The share of Ba replaced by Sr at which the volume per atom of Ba4BiSb (I4mm) reaches 43.900 Å³, within 0.300 Å³, is determined from calculations with SevenNet-0 in SevenNet. Runs are possible at 0, 25, 50 and 100 % only, and no other settings were considered.

The search is started at 100 %, which yields 39.134 Å³. A value that was too low was obtained at the extreme setting used first, so that only one side of the range was left to be searched. The calculation with 50 % gave 42.425 Å³. Assuming a linear dependence between the last two points, the target would be reached at about 28 %. At 25 %, the nearest setting available, 43.730 Å³ is obtained. Since the deviation from 43.900 Å³ is within the tolerance, this setting was accepted and the search was terminated after three runs.